The task is to find the pressure that brings the mean nearest-neighbour distance of LiZnP (half-Heusler) to 2.39 Å, within 0.01 Å, using LDA in ABINIT. Before guessing, remember that the setting can only be 0, 3, 6, 9 and 12 GPa, because those are the runs we are able to do.

Starting with 0 GPa, the result is 2.42 Å.

We are too high at this point. The physics helps here: pressure usually brings the atoms closer together. So we move to 3 GPa, and that gives 2.39 Å.

So we are within the tolerance of the target and can stop here.